### Tuning the band gap of Sr2SiCO6 (R32) by biaxial strain in the (0001) plane

The aim is to find the biaxial strain in the (0001) plane at which Sr2SiCO6 (R32) has a band gap of 3.402 eV, within 0.008 eV. Method: PBE in CP2K. The available settings are 0, +1, +2 and +3 %, and no others can be run.

Starting at +1 % gives 3.365 eV.
The result is too low, and a single run cannot tell which way to move. At +3 % it is 3.251 eV.
A straight line through the last two runs reaches the target at about +0.4 %. The nearest available setting is 0 %, which gives 3.405 eV.
The result lies within the tolerance, so no further run is needed.